Which of 9 crystals of space group P4mm has a density of 10.4 g/cm³, within 0.2 g/cm³? We calculate the density with PBE in CP2K, one candidate at a time.

The table below gives the known mean atomic mass of each candidate.

```
candidate	mean atomic mass (u)
Al2CuRh	55
AlGaFePd	65
TaAlCoRh	92
W2Si3Ge	87
Sr2HfTiO6	50
La2Pd3IrSi4	90
NiPtSiGe	89
TiCoAuMo	100
WMoS6	59
```

To choose, we use what earlier results show for crystals of space group P4mm. Those with a higher mean atomic mass mostly have a higher density as well.

Our first calculation is for TaAlCoRh. It gives 11.1 g/cm³. We are above the target. So we look for a lower mean atomic mass. W2Si3Ge, at 87 u, gives 10.3 g/cm³. This is the crystal we were looking for.